### Screening of crystals of space group P3m1 that contain sulfur for a prescribed band gap

The question is which of 11 crystals of space group P3m1 that contain sulfur has a band gap equal to 0.32 eV to within 0.04 eV. Candidates are calculated one after another with LDA, using SIESTA. Atomic positions and cell parameters were taken from a preceding PBE relaxation.

For guidance, the previously known mean atomic mass of each candidate is listed.

```
candidate   mean atomic mass (u)
Hg2SeS                       128
CsLiS2                        51
Zn3HgS4                       66
Hg4TeSe2S                    140
Cd8Te3Se4S                   102
Mg8Te3Se4S                    58
ZnHg2SeS2                    102
CdHgS2                        94
MnZn4S5                       48
MgCd2SeS2                     65
MnCd2SeS2                     70
```

For crystals of space group P3m1 that contain sulfur, earlier results indicate that mean atomic mass and band gap mostly move in opposite directions: a higher mean atomic mass goes with a smaller band gap. This relation is used to select candidates.

1. The search begins with ZnHg2SeS2, which gives 0.00 eV.
2. Since the value falls short of the target, the search moves to a lower mean atomic mass. MnCd2SeS2, at 70 u, gives 0.32 eV.

This is the crystal that was looked for. No further candidates are examined.